Target: a shear modulus of 51.5 GPa ± 4.0 GPa, among 13 crystals that contain manganese. Each shear modulus is calculated individually with r2SCAN in the unnamed plane-wave code. Known values of formation energy from earlier calculations are collected here for all candidates.

```
candidate,structure,formation energy (eV/atom)
NbMnAlCo,F-43m,-0.2718
MnGaNiRh,Pmmm,-0.5079
ZrMnIrGe,F-43m,-0.3675
Mn4GeTe5,R-3m,-0.3965
HfMnIrGe,F-43m,-0.3970
MnInNiRh,Pmmm,-0.3468
MnCd2Re5Ge4,Cmmm,0.3090
MnCo2Si,Heusler,-0.5128
MgMnF6,Fm-3m,-3.1134
MnCoRhGe,F-43m,-0.4330
MnCo5Pt2,I4/mmm,-0.1811
CaMnF6,Fm-3m,-3.2865
MnRu5Sn6,C2/m,-0.0931
```

For crystals that contain manganese, earlier results link a higher formation energy to a higher shear modulus in most cases. This trend guides which candidate is tried next.

1. Starting with CaMnF6, we obtain a shear modulus of 25.7 GPa.
2. Since the value is too low, we choose MgMnF6, whose formation energy is higher at -3.1134 eV/atom. The result is 44.3 GPa.
3. That is too low, so a crystal with a higher formation energy comes next: MnCo2Si, with a formation energy of -0.5128 eV/atom. It gives 129.8 GPa.

No untried candidate has a formation energy between -3.1134 eV/atom and -0.5128 eV/atom, which is where the results and the search rule place the wanted crystal. The search therefore stops after three runs. Of all results, the one for MgMnF6 came closest, at 44.3 GPa.